Finding the thickness of a film with (11-20) faces that gives GaBAs2 (R3m) the wanted ionisation energy

At which thickness of a film with (11-20) faces does the ionisation energy of GaBAs2 (R3m) reach 4.64 eV, within 0.04 eV? I ran PBE+D3(BJ) calculations in GPAW 26.7.0 to find out. All structures come from an earlier relaxation with PBE. The settings we could run are 3.7, 7.5, 11.2 and 14.9 Å. Nothing in between was computed.

The first calculation, at 14.9 Å, gives 4.45 eV. First run: an extreme setting, and the value is too low. There is nothing further out in that direction, so the search moves the other way. 11.2 Å gives 4.61 eV. Good enough. The search ends here, after two runs in total.